Biaxial strain in the (111) plane required for a target band gap in CdF2 (fluorite)

To find the biaxial strain in the (111) plane giving CdF2 (fluorite) a band gap of 2.821 eV (tolerance 0.004 eV), a series of PW91 calculations was run in GPAW 26.7.0. Structures were taken from a prior relaxation with PBE. Permitted settings for the runs: -2, -1, 0, +1 and +2 %.

Run 1 at 0 % gives 2.861 eV. As the value is too high and one run gives no direction, a second calculation is performed at -2 %, with the result 2.904 eV. A straight line through the last two runs reaches the target at about +1.9 %. The nearest available setting is +2 %, which gives 2.823 eV. This meets the target of 2.821 eV within the tolerance, and the search stops here.